One by one, 13 crystals of three elements are calculated with rSCAN in VASP 6.6.1, with the goal of finding an effective hole mass of 2.17 mₑ within 0.07 mₑ. Structural relaxation had been carried out beforehand with r2SCAN, and these structures were used without change.

Earlier calculations provide the band gap for all of the candidates, summarised in the table that follows.

```json
[
  {"candidate": "In2CdS4", "structure": "I-4", "band gap (eV)": 2.0},
  {"candidate": "AlPO4", "structure": "Pnma", "band gap (eV)": 6.5},
  {"candidate": "HfWO5", "structure": "Pm", "band gap (eV)": 1.8},
  {"candidate": "KAlF4", "structure": "I-4m2", "band gap (eV)": 7.5},
  {"candidate": "SiGe5N8", "structure": "R-3m", "band gap (eV)": 2.7},
  {"candidate": "AlBiO3", "structure": "P-3m1", "band gap (eV)": 1.9},
  {"candidate": "CaZn3F8", "structure": "Pm-3m", "band gap (eV)": 4.6},
  {"candidate": "Ca3PbF8", "structure": "Pm-3m", "band gap (eV)": 5.5},
  {"candidate": "Sc5InN6", "structure": "Cm", "band gap (eV)": 1.5},
  {"candidate": "Al3Ga2Sb5", "structure": "Imm2", "band gap (eV)": 1.1},
  {"candidate": "NaCu7O4", "structure": "C2/m", "band gap (eV)": 1.1},
  {"candidate": "LaScO3", "structure": "C2/m", "band gap (eV)": 3.4},
  {"candidate": "Sc3In2N5", "structure": "Immm", "band gap (eV)": 1.4}
]
```

Earlier results give a useful pointer here: among crystals of three elements, those with a larger band gap tend, in most cases, to have a larger effective hole mass as well. Starting with NaCu7O4, we obtain an effective hole mass of 0.87 mₑ. Being below the target, this result leads us to LaScO3, which has a larger band gap of 3.4 eV. The calculation returns 1.70 mₑ. A straight line through the last two results puts the target at a band gap of about 4.7 eV. Among the remaining candidates, CaZn3F8 comes nearest, at 4.6 eV, and it gives 2.14 mₑ. This crystal is therefore the one being looked for, and the search stops.